The target is a density of 3.53 g/cm³ for C (diamond), within 0.01 g/cm³. The setting to vary is the pressure. Each run uses PET-OMat-S in UPET 0.3.1. The available settings are 0, 4, 8, 12 and 16 GPa. No others can be used.

A run at 0 GPa comes first. It returns 3.50 g/cm³. The value so far is too low. We know that pressure raises the density. The next setting is therefore 8 GPa. It gives 3.56 g/cm³. Draw a straight line through the last two points. It meets the target near 4.0 GPa. At 4 GPa, the closest setting, we get 3.53 g/cm³. This is within the tolerance. The search ends.